Ni3Sn2S2 (R-3m): pressure required for a given lattice parameter c

We look for the pressure at which Ni3Sn2S2 (R-3m) has a lattice parameter c of 12.68 Å, within 0.02 Å. The runs use PBEsol in VASP 6.6.1. The calculations are restricted to the settings 0, 5, 10, 15 and 20 GPa.

Starting at 0 GPa gives 13.04 Å.

The current result is too high. It is known that pressure usually shortens the lattice parameters. The search therefore moves to 10 GPa, which yields 12.82 Å.

A straight line through the last two runs reaches the target at about 16.4 GPa. The nearest available setting is 15 GPa, which gives 12.74 Å.

The linear estimate from the last two runs is about 18.8 GPa. The next run is at the nearest setting, 20 GPa, and gives 12.67 Å.

The tolerance is met, so no further run is needed.